For ZnTe (zinc blende), the pressure was sought at which the elastic constant C11 equalled 85 GPa to within 1 GPa. The runs used PBEsol in Quantum ESPRESSO. Runs were possible only at the following settings: 0, 1.5, 3 and 4.5 GPa.

The first run, at 0 GPa, gave 73 GPa.

A value that was too low came from the first run, which had used the setting at the end of the range. The search therefore continued with 3 GPa on the only side left, and this run gave 86 GPa. This value was accepted as within the tolerance, which ended the search.